### Finding the biaxial strain in its plane that gives Bi2Te3 (single layer) a chosen electron affinity

We want the biaxial strain in its plane that brings the electron affinity of Bi2Te3 (single layer) to 4.594 eV, to within 0.020 eV. Calculations with PBE in the unnamed code are used to find it. In this workflow the setting can take the values 0, +0.75, +1.5 and +2.25 % and nothing in between.

The search begins with a run at 0 %, which gives 4.497 eV.

Since the first run already sat at one end of the range and fell short, the search can only continue in one direction. The next run uses +0.75 % and returns 4.603 eV. That is close enough to 4.594 eV to fall within the tolerance, and the search stops after two runs.